**Finding the biaxial strain in the (001) plane that gives ZrTa4C5 (C2/m) a set density**

Task: find the biaxial strain in the (001) plane at which the density of ZrTa4C5 (C2/m) reaches 12.41 g/cm³ within 0.04 g/cm³, using PET-OMat-S calculations in UPET 0.3.1. The calculations can be run at -2.4, -1.2, 0, +1.2 and +2.4 % and at no other setting.

At 0 %: 12.60 g/cm³. So far the value is too high, and stretching a crystal usually lowers its density. This points to +2.4 %, giving 12.18 g/cm³. Drawing a straight line through the last two results gives roughly +1.1 %. The closest setting, +1.2 %, yields 12.39 g/cm³. The result is close enough to 12.41 g/cm³, so the search is complete after three runs.